### Selecting from films with (101) faces by work function

This record asks which of 10 films with (101) faces has a work function of 3.808 eV, to within 0.030 eV. The work function is calculated for one candidate at a time with PBEsol in GPAW.

For each candidate, the mean nearest-neighbour distance is already known from earlier calculations and is given here.

```
candidate       crystal structure                    film  mean nearest-neighbour distance (Å)
Al2Cu(101)                 I4/mcm                   7.5 Å                                2.496
LaCo2P2(101)               I4/mmm                   7.1 Å                                2.313
SrNi2GeAs(101)                  –  8 Å, Ge at the surface                                2.423
CaCo2As2(101)              I4/mmm                   3.7 Å                                2.346
Cu2GeSe4(101)               I-42m                   4.8 Å                                2.290
Ba2Mg(101)                 I4/mcm                  11.2 Å                                3.554
MnSn2(101)                 I4/mcm                  10.3 Å                                2.672
Hf4NiP(101)                P4/mcc                   4.0 Å                                2.586
RbFe2As2(101)              I4/mmm                   7.2 Å                                2.527
BaCu2BiAs(101)                  –  8 Å, Bi at the surface                                2.623
```

Among films with (101) faces, a larger mean nearest-neighbour distance has mostly gone with a smaller work function in earlier results. The search used this as a guide.

First candidate: LaCo2P2(101), 4.256 eV. To bring the value down, a candidate with a larger mean nearest-neighbour distance is needed. RbFe2As2(101), whose mean nearest-neighbour distance is 2.527 Å, gives 3.788 eV. This crystal meets the target within the tolerance, and the search finished after two runs.